# Finding the right strain along [0001] under uniaxial stress for a chosen effective hole mass in HfSiC2 (P3m1)

We look for the strain along [0001] under uniaxial stress that gives HfSiC2 (P3m1) an effective hole mass of 1.404 mₑ, within 0.040 mₑ. Each run is an AM05 calculation in VASP 6.6.1. Runs were possible at a fixed set of settings only. These were -1, 0, +1 and +2 %.

We start at +1 %. The result is 0.748 mₑ. This falls short of the target. A single run cannot show the trend, so we test -1 %. It gives 1.415 mₑ. This is close enough to the target of 1.404 mₑ. The search stops after two runs. An interpolation between the runs puts the exact value of 1.404 mₑ at about -0.97 %.